In this section I look among 10 crystals of four elements for one whose volume per atom is 16.1 Å³, to within 0.6 Å³. Each candidate was calculated in turn with PBE+D3(BJ), using VASP 6.6.1.

I list here the mean atomic mass of the candidates, a quantity already available for all of them.

| candidate | structure | mean atomic mass (u) |
|---|---|---|
| Pt3ReSe2S6 | P2/m | 93.5 |
| BSbAsN | R3m | 55.4 |
| TaBiPI | P3m1 | 137.0 |
| BiAsN2F2 | C2/c | 58.3 |
| ZnBe10CdO12 | P1 | 19.2 |
| NbSnTe2Se2 | P3m1 | 104.1 |
| TiSnSeS3 | Pm | 57.0 |
| GaBPN | R3m | 31.4 |
| ZnCdSn2O4 | P4/mmm | 59.9 |
| Sb2As2Te5Se | Cm | 111.0 |

In earlier results for crystals of four elements, the mean atomic mass and the volume per atom have mostly risen together, a higher mean atomic mass going with a larger volume per atom. I follow this trend in picking the next candidate.

1. A first calculation, for GaBPN, gives 11.7 Å³.
2. This is too low, so I turned to a crystal with a higher mean atomic mass: BSbAsN, whose mean atomic mass is 55.4 u. It gives 16.5 Å³.

That matches the target of 16.1 Å³, and the search among the crystals is complete.